The mean nearest-neighbour distance of TiB2 (P6/mmm) was to be brought to 1.9346 Å, within 0.0020 Å, by choosing the share of Ti replaced by Hf. Each run used LDA in Quantum ESPRESSO 7.5. Runs were possible only at 0, 25, 50, 75 and 100 %.

Run 1 was made at 25 % and gave 1.9400 Å.
Since the result was too high and the direction was not yet known, a run at 0 % was added. It returned 1.9346 Å.
This was close enough to 1.9346 Å to end the search. In total it took two runs.